The task is to find a crystal with a band gap of 1.771 eV, within 0.040 eV, among 9 crystals that contain indium. Calculations run one by one with r2SCAN0 in VASP 6.6.1. Table of volumes per atom, one per candidate, from earlier calculations:

```
candidate     structure  volume per atom (Å³)
InP         zinc blende                 25.26
InCdSbS             R3m                 29.91
InAgSe2           I-42d                 27.76
In2CuAgSe4          I-4                 26.21
InCdPS              R3m                 25.23
InCuSe2           I-42d                 24.42
GaInN2             R-3m                 10.76
AlInAsP            P3m1                 23.81
AlInSbAs           P3m1                 28.30
```

Known trend for crystals that contain indium: as volume per atom rises, band gap mostly falls. The choice of candidates follows this.

The search starts with AlInSbAs, which gives 1.507 eV. The result is below the target. In2CuAgSe4 has a smaller volume per atom (26.21 Å³) and is tried next. It gives 1.754 eV. This is the crystal that was looked for. The search ends here.